At which biaxial strain in the (0001) plane does the volume per atom of Bi2Te2S (R-3m) reach 31.5 Å³, within 0.1 Å³? This is answered with PBE+D3(BJ) calculations in VASP 6.6.1. The available settings are limited to 0, +1.2, +2.4 and +3.6 %.

Starting at 0 %, the calculation gives 30.6 Å³. The result so far is too low, and stretching a crystal usually gives it more volume. This points to +2.4 %, which gives 31.2 Å³. From a straight line through the two latest results, the target is expected near +3.6 %. At +3.6 %, the nearest setting available, the result is 31.5 Å³. The target was 31.5 Å³. This result is within tolerance, and the search stops here.